**Band gap of Mg3ZnO4 (Pmmm) as a function of biaxial strain in the (100) plane**

The aim is the biaxial strain in the (100) plane giving Mg3ZnO4 (Pmmm) a band gap of 3.855 eV, within 0.010 eV, found by rSCAN calculations in VASP 6.6.1. The computed data cover only the settings -1, 0, +1 and +2 %.

The search starts at 0 %, with 3.780 eV. This is too low, and the direction is not yet known, so a second run is made at +1 %, giving 3.703 eV. A straight line through the last two runs reaches the target at about −1.0 %, and the nearest available setting, −1 %, gives 3.855 eV. This meets the target within the tolerance and concludes the search.